Using ABINIT 10.8.3 and LDA, the density of 12 crystals that contain fluorine is calculated one candidate at a time until a value of 5.47 g/cm³ within 0.20 g/cm³ is found. The mean atomic mass is already known for each candidate and is listed below.

| candidate | structure | mean atomic mass (u) |
|---|---|---|
| PbF2 | fluorite | 81.73 |
| KMgF3 | cubic perovskite | 24.08 |
| BaF2 | P6_3/mmc | 58.44 |
| CaF2 | CdI2 type | 26.02 |
| KZnF3 | cubic perovskite | 32.29 |
| CdF2 | fluorite | 50.14 |
| ScF3 | ReO3 type | 25.49 |
| CaF2 | Pmc2_1 | 26.02 |
| BaLiF3 | cubic perovskite | 40.25 |
| EuF2 | fluorite | 63.32 |
| BaBrF | P4/nmm | 78.74 |
| CsCaF3 | cubic perovskite | 46.00 |

Among crystals that contain fluorine, a higher mean atomic mass has mostly gone with a higher density in earlier results. The choice of candidate is guided by this.

The search starts with BaF2, which gives 6.15 g/cm³. With the result too high, CdF2 is calculated next, as its mean atomic mass of 50.14 u is lower. The value obtained is 6.72 g/cm³. Contrary to the rule of thumb, the value for CdF2 lies further from the target. The mean atomic mass is therefore not the only factor, and the search goes on. A lower mean atomic mass is sought because the last value is too high. The candidate KZnF3 (32.29 u) is taken and gives 4.28 g/cm³. From a straight line through the two most recent points, a mean atomic mass of about 41.00 u is expected to meet the target. Among those left, BaLiF3 (40.25 u) is nearest, and its result is 5.67 g/cm³. The crystal sought is thereby found, and no further candidates are examined.